**Searching crystals of space group Cm for a target minimum direct gap**

Among 11 crystals of space group Cm, we search for a minimum direct gap of 0.47 eV, with a tolerance of 0.04 eV. The minimum direct gap is calculated for one candidate after another, with PBE+D3(BJ) in VASP 6.6.1. The following table gives the mean nearest-neighbour distance of every candidate, taken from earlier calculations.

| candidate | mean nearest-neighbour distance (Å) |
|---|---|
| SiGeN2O | 1.713 |
| GeSn2Se4S2 | 2.585 |
| GaInTeSe | 2.621 |
| Mo2TeS3 | 2.450 |
| GaIn3Te2Se2 | 2.656 |
| Pt2SnSe3S3 | 2.452 |
| Ga3InSe4 | 2.492 |
| Zr2Hf2Se3S5 | 2.571 |
| WMo2Se6 | 2.529 |
| AlCuI3Br | 2.642 |
| WMo3Se2S6 | 2.421 |

Among crystals of space group Cm, a larger mean nearest-neighbour distance mostly goes with a smaller minimum direct gap. This is known from earlier results. It guided my choice. We start with Ga3InSe4. The result is 0.56 eV. The value is too high, so the next crystal needs a larger mean nearest-neighbour distance. We try WMo2Se6 (2.529 Å) and get 1.37 eV. For WMo2Se6, the result went the wrong way. The rule of thumb does not hold here. The mean nearest-neighbour distance alone does not decide the result. The search goes on. Since the result is too high, we look for a larger mean nearest-neighbour distance. GaIn3Te2Se2 has 2.656 Å. Its result is 0.21 eV. Fitting a straight line to the last two results, we expect the target at a mean nearest-neighbour distance of about 2.628 Å. The best match left is GaInTeSe, with 2.621 Å. This gives 0.29 eV. Since the result is too low, we look for a smaller mean nearest-neighbour distance. Zr2Hf2Se3S5 has 2.571 Å. Its result is 0.45 eV. This result is within the tolerance, so the search is over. This is the crystal we wanted.